**Search for a target effective electron mass among crystals with the rutile structure**

Among 9 crystals with the rutile structure, a crystal with an effective electron mass of 0.799 mₑ, within 0.020 mₑ, was sought by calculating the effective electron mass of one candidate after another with r2SCAN in VASP 6.6.1. For each candidate, the band gap had already been calculated. These values are as follows.

<table>
<tr><th>candidate</th><th>band gap (eV)</th></tr>
<tr><td>HfO2</td><td>4.47</td></tr>
<tr><td>PbCl2</td><td>3.47</td></tr>
<tr><td>SnO2</td><td>1.73</td></tr>
<tr><td>CdCl2</td><td>3.13</td></tr>
<tr><td>MgCl2</td><td>5.57</td></tr>
<tr><td>SiO2</td><td>6.48</td></tr>
<tr><td>K2O</td><td>0.97</td></tr>
<tr><td>CaBr2</td><td>5.01</td></tr>
<tr><td>CaCl2</td><td>5.95</td></tr>
</table>

Among crystals with the rutile structure, a larger band gap has in earlier results mostly gone with a larger effective electron mass, which served as a guide in choosing the next candidate.

The first candidate is PbCl2, whose effective electron mass comes out as 0.626 mₑ. Since the value falls short of the target, the next candidate is HfO2, whose band gap is larger at 4.47 eV. Its result is 0.761 mₑ. From the last two results, a linear estimate points to a band gap of about 4.75 eV. Among the crystals not yet calculated, CaBr2 lies nearest, at 5.01 eV, and gives 0.797 mₑ. Its result meets the target of 0.799 mₑ within the tolerance, which identifies it as the crystal sought.